### Matching a wanted surface energy within films that contain aluminium

The target is a surface energy of 1.782 J/m², within 0.070 J/m². The candidates are 13 films that contain aluminium. Each is calculated in turn with PBEsol in VASP. The mean nearest-neighbour distances below are taken from earlier calculations, one per candidate.

| candidate | crystal structure | film | mean nearest-neighbour distance (Å) |
|---|---|---|---|
| Al5Cd2(100) | I4/mmm | 7.4 Å | 2.807 |
| YScAl2N4(11-20) | R-3m | 7.8 Å | 2.026 |
| TiAl4Ni(010) | Amm2 | 3.9 Å | 2.484 |
| AlGaAu(110) | half-Heusler | 8.5 Å | 2.605 |
| Al9Rh2(001) | P2_1/c | 4.3 Å | 2.443 |
| Sc4AlN5(010) | Immm | 6.7 Å | 2.147 |
| Sc2AlN3(100) | Cmc2_1 | 10.6 Å | 1.965 |
| Al4InSb4P(100) | I-4 | 4.8 Å | 2.636 |
| AlFe2Co(110) | P4/mmm | 7.7 Å | 2.389 |
| AlGaAsP(010) | Pmc2_1 | 6.8 Å | 2.373 |
| Al2CO(11-20) | R3m | 9.7 Å | 1.876 |
| AlSb(11-20) | wurtzite | 10.9 Å | 2.651 |
| AlGaInN3(11-20) | P3m1 | 6.1 Å | 1.976 |

Earlier results for films that contain aluminium show a pattern. Those with a larger mean nearest-neighbour distance mostly have a lower surface energy. This guides the choice.

The first calculation is for AlFe2Co(110). It yields 2.352 J/m².

This is too high. So a crystal with a larger mean nearest-neighbour distance comes next. That is AlSb(11-20), with a mean nearest-neighbour distance of 2.651 Å. It gives 0.573 J/m².

The linear estimate from the last two results is a mean nearest-neighbour distance of about 2.473 Å. The closest remaining candidate is TiAl4Ni(010), with 2.484 Å. Its result is 1.597 J/m².

A straight line through the last two results puts the target at a mean nearest-neighbour distance of about 2.454 Å. Among those left, Al9Rh2(001) comes nearest, at 2.443 Å. It gives 1.722 J/m².

That is the crystal we wanted. The search took four runs.